**Pressure at which ReTeS (P-6m2) attains the wanted lattice parameter c**

At which pressure does the lattice parameter c of ReTeS (P-6m2) come to 12.104 Å, within 0.030 Å? This is answered by PBE+D3(BJ) calculations carried out in GPAW. The settings available for runs are limited to 0, 2, 4, 6 and 8 GPa.

At 0 GPa, a value of 12.711 Å is obtained. It is known that pressure usually shortens the lattice parameters. With the current value too high, 2 GPa was therefore chosen next, and 12.471 Å was obtained. Continuing in the same direction, a run at 4 GPa gives 12.324 Å. Not far enough yet. The next run is made further on, at 8 GPa, and gives 12.122 Å. This result lies within the tolerance of the target value, so no further runs were made.